We search 8 films with (11-20) faces for one whose electron affinity equals 4.10 eV within 0.05 eV. Each candidate in turn gets a calculation with PBE in Quantum ESPRESSO.

The table below lists the band gap of every candidate, taken from earlier calculations.

| candidate | crystal structure | film | band gap (eV) |
|---|---|---|---|
| GaInAsP(11-20) | R3m | 10.4 Å | 0.992 |
| Ba2SO(11-20) | P3m1 | 6.9 Å | 2.053 |
| Zn3Cd2TeS4(11-20) | R3m | 8.1 Å | 1.456 |
| Li3As(11-20) | P6/mmm | 9.0 Å | 1.143 |
| Al3In2As3P2(11-20) | R3m | 6.2 Å | 0.550 |
| Al5In2N7(11-20) | – | 11 Å, In at the surface | 1.291 |
| ZnCdTe2(11-20) | P3m1 | 6.8 Å | 1.875 |
| SiSn2C(11-20) | P3m1 | 3.9 Å | 0.405 |

Earlier results for films with (11-20) faces guide the search. In these crystals, the electron affinity is mostly smaller when the band gap is larger.

1. A first calculation for Ba2SO(11-20) yields 1.74 eV.
2. A smaller band gap should raise the value, so we try Al3In2As3P2(11-20) (0.550 eV) and find 4.77 eV.
3. A linear estimate gives a band gap of about 0.882 eV. GaInAsP(11-20) comes nearest among the remaining candidates, with 0.992 eV, and its result is 4.07 eV.

After three runs, GaInAsP(11-20) gives 4.07 eV and meets the target of 4.10 eV.